Finding the biaxial strain in its plane that gives PbO (single layer) the minimum direct gap we want

We run GPAW with PW91 on PbO (single layer) and change the biaxial strain in its plane until the minimum direct gap lands on 2.91 eV, within 0.01 eV. The structures we start from come out of an earlier relaxation with PBEsol, not with the method used here. Here the calculations cover 0, +0.5, +1 and +1.5 % and no other settings.

Our first try is at 0 %, and it comes out at 2.84 eV. Starting at an end of the range, we get a value that is too low. That leaves one direction to search in. +1 % comes next and gives 2.91 eV. This one lands close enough to 2.91 eV, inside the tolerance, and the search ends.